**A search of crystals that contain cobalt for a chosen density**

A density of 9.0 g/cm³, within 0.2 g/cm³, is sought among 10 crystals that contain cobalt. The density of each candidate is obtained separately from a PBE calculation in Quantum ESPRESSO. The following table lists the candidates with the mean atomic mass of each, taken as known.

| candidate | structure | mean atomic mass (u) |
|---|---|---|
| CoNi4Si10 | R-3m | 38.3 |
| CoCuHg2 | P4/mmm | 130.9 |
| Sr2CoReO6 | I4/m | 51.6 |
| FeCo7 | Cmm2 | 58.5 |
| MnCo2Sb | Heusler | 73.6 |
| CoAg3 | R-3m | 95.6 |
| KCoO2 | I-42d | 32.5 |
| Co3NiPd2O6 | C2/m | 45.4 |
| Nb2Co3Mo3 | Amm2 | 81.3 |
| FeCo2Pd | P4mm | 70.0 |

Within crystals that contain cobalt, previous results suggest that a higher mean atomic mass usually comes with a higher density, so the mean atomic mass serves as a guide.

1. First to be calculated is KCoO2, which comes out at 3.6 g/cm³.
2. The value is too low, which points to a higher mean atomic mass. The next choice, CoAg3 at 95.6 u, yields 9.8 g/cm³.
3. The last two results, taken on a straight line, point to a mean atomic mass of about 87.5 u, so Nb2Co3Mo3 is chosen, whose mean atomic mass of 81.3 u is closest among those left. It gives 9.3 g/cm³.
4. A straight line through the last two results puts the target at a mean atomic mass of about 72.7 u. Of the candidates left, MnCo2Sb comes nearest, at 73.6 u, and gives 9.0 g/cm³.

This result lies within the tolerance, and the crystal is the one sought.